We look for the pressure that brings the lattice parameter c of GaSbTe2Se (R3m) to 28.14 Å, to within 0.07 Å, with r2SCAN+rVV10 calculations run in VASP 6.6.1. You can run the calculation at 0, 1, 2 and 4 GPa, but at no other setting.

A first calculation at 2 GPa yields 28.72 Å. The value so far is too high. Since pressure usually shortens the lattice parameters, the next setting is 4 GPa, which gives 28.14 Å. The result is close enough to 28.14 Å, and the search ends here.